**Biaxial strain in the (001) plane required for a target density in SrMgF4 (Cmc2_1)**

This section determines the biaxial strain in the (001) plane for which SrMgF4 (Cmc2_1) has a density of 3.82 g/cm³, with a tolerance of 0.01 g/cm³. The calculations were done with VASP 6.6.1 at the PBE level. Only the settings -2, -1, 0, +1 and +2 % can be run.

Run 1 at 0 % gives 3.74 g/cm³. Given that the present value is too low and that stretching a crystal usually lowers its density, the appropriate next setting is -1 %. It gives 3.78 g/cm³.

The linear estimate is -2.0 %. The next run is therefore at -2 %, and it gives 3.82 g/cm³. The result is within the tolerance, so no further runs are needed. Total: three runs.

The following table lists all runs in chronological order.

\begin{tabular}{lr}
\hline
strain (\%) & density (g/cm³) \\
\hline
0 & 3.74 \\
-1 & 3.78 \\
-2 & 3.82 \\
\hline
\end{tabular}